The question considered is which of 13 films with (100) faces that contain oxygen reaches an ionisation energy of 8.59 eV, with a tolerance of 0.10 eV. The ionisation energy is computed candidate by candidate, with PBE in VASP.

The table below lists, for each candidate, the mean nearest-neighbour distance obtained in earlier calculations.

```json
[
  {"candidate": "Cs3Na6B3S2O7(100)", "crystal structure": "–", "film": "9 Å, S at the surface", "mean nearest-neighbour distance (Å)": 1.97},
  {"candidate": "Nb2O5(100)", "crystal structure": "C2/m", "film": "6.5 Å", "mean nearest-neighbour distance (Å)": 1.87},
  {"candidate": "TaNbO5(100)", "crystal structure": "Pmn2_1", "film": "5.8 Å", "mean nearest-neighbour distance (Å)": 1.88},
  {"candidate": "SnSiO4(100)", "crystal structure": "P-42_1m", "film": "9.1 Å", "mean nearest-neighbour distance (Å)": 1.77},
  {"candidate": "LiNiO2(100)", "crystal structure": "C2/m", "film": "4.8 Å", "mean nearest-neighbour distance (Å)": 1.85},
  {"candidate": "Hf2SO3(100)", "crystal structure": "–", "film": "10 Å, S at the surface", "mean nearest-neighbour distance (Å)": 2.10},
  {"candidate": "SiO2(100)", "crystal structure": "rutile", "film": "10.6 Å", "mean nearest-neighbour distance (Å)": 1.75},
  {"candidate": "SrCu2O3(100)", "crystal structure": "Cmmm", "film": "8.0 Å", "mean nearest-neighbour distance (Å)": 2.00},
  {"candidate": "MgZnO2(100)", "crystal structure": "Ama2", "film": "4.9 Å", "mean nearest-neighbour distance (Å)": 1.94},
  {"candidate": "Mg5ZnO6(100)", "crystal structure": "C2/m", "film": "6.4 Å", "mean nearest-neighbour distance (Å)": 2.11},
  {"candidate": "Na2TeO3(100)", "crystal structure": "Pma2", "film": "10.6 Å", "mean nearest-neighbour distance (Å)": 2.07},
  {"candidate": "LaLuO3(100)", "crystal structure": "Pnma", "film": "12.0 Å", "mean nearest-neighbour distance (Å)": 2.20},
  {"candidate": "HfSnO4(100)", "crystal structure": "Cmmm", "film": "10.3 Å", "mean nearest-neighbour distance (Å)": 2.04}
]
```

For films with (100) faces that contain oxygen, earlier results indicate that mean nearest-neighbour distance and ionisation energy mostly move in opposite directions. Candidates with a larger mean nearest-neighbour distance are therefore expected to have a lower ionisation energy.

The search starts with LiNiO2(100), which gives 6.63 eV.

Too low, so the search moves to a smaller mean nearest-neighbour distance. SiO2(100), with 1.75 Å, gives 8.58 eV.

This value lies within the tolerance, which identifies the crystal sought. The search stops after two runs.